Among 11 crystals of space group Pmm2, which one has a formation energy equal to -0.495 eV/atom, to within 0.050 eV/atom? We answer this by calculating the formation energy of candidates in turn, using r2SCAN+SOC in the unnamed code.

From earlier calculations, the mean nearest-neighbour distance of each candidate is already known, as listed below.

| candidate | mean nearest-neighbour distance (Å) |
|---|---|
| TaWCN | 2.21 |
| TiNbN2 | 2.18 |
| WMoSiGe | 2.53 |
| TiTa2NbN4 | 2.20 |
| TiNb3N4 | 2.18 |
| ZrNb3N4 | 2.21 |
| WMoSiN | 2.26 |
| TaMoN2 | 2.19 |
| AlGa3Sb3P | 2.56 |
| AlGa3Bi3P | 2.63 |
| AlGa3As3P | 2.43 |

For crystals of space group Pmm2, earlier results indicate that the formation energy is mostly higher where the mean nearest-neighbour distance is larger. We let this steer the search.

The first candidate is TiTa2NbN4, whose formation energy comes out at -1.385 eV/atom.

To bring the value up, we move to AlGa3As3P, whose mean nearest-neighbour distance of 2.43 Å is larger. Its result is -0.517 eV/atom.

This is the crystal we were looking for, so the search ends here.